We seek the pressure at which W4Si3Ge5 (Imm2) has a volume per atom of 13.819 Å³, within 0.040 Å³. The calculations use r2SCAN+SOC in the unnamed plane-wave code. The available settings are 0, 5, 10 and 15 GPa. No others can be used.

A run at 0 GPa comes first. It returns 14.436 Å³. The value so far is too high. We know that pressure lowers the volume per atom. The next setting is therefore 10 GPa. It gives 13.808 Å³. That lies within the tolerance. The search took two runs.